Which thickness of a film with (11-20) faces gives the wanted band gap for Mg4Se3S (P-6m2)

The band gap of Mg4Se3S (P-6m2) should come to 2.292 eV, within 0.020 eV. The question is which thickness of a film with (11-20) faces achieves this. Runs with PBEsol in the unnamed plane-wave code are used to find out. The search is limited to 4.5, 6.7, 8.9 and 11.1 Å. Runs cannot be made at any other setting.

First run: at 4.5 Å, the value is 2.655 eV.

The first run used the setting at one end of the range. Its value was too high. Only settings on one side remain. The next run uses 8.9 Å. It gives 2.290 eV.

This is within the tolerance. The search ends.